A target minimum direct gap among crystals of three elements

The search covers 9 crystals of three elements. For each candidate, SIESTA calculates the minimum direct gap with PBEsol. The target is 0.450 eV, with a tolerance of 0.100 eV. The calculations start from structures that had already been relaxed with LDA.

The search uses the known mean atomic mass of each candidate, given below.

| candidate | structure | mean atomic mass (u) |
|---|---|---|
| ScInO3 | R-3 | 41.55 |
| Pb2SeS | C2/m | 131.36 |
| Zn3SeS2 | Imm2 | 56.54 |
| Zr3SiO8 | Pmm2 | 35.81 |
| InBN2 | P3m1 | 38.41 |
| ScInSe2 | I4/mcm | 79.43 |
| Si2SnO6 | C222 | 30.10 |
| LuNbO4 | P-4m2 | 55.31 |
| Si2GeN4 | P2_1/m | 26.40 |

Earlier results cover crystals of three elements. They show that a higher mean atomic mass mostly comes with a smaller minimum direct gap. The workflow uses this to pick candidates.

1. The search starts with ScInO3. The result is 3.608 eV.
2. This result is too high. The next candidate therefore has a higher mean atomic mass. It is Pb2SeS, with a mean atomic mass of 131.36 u. Its result is 0.177 eV.
3. The value falls short of the target. A crystal with a lower mean atomic mass is chosen next: ScInSe2, at 79.43 u. It gives 0.395 eV.

This is the crystal the search was looking for. It was found after three runs.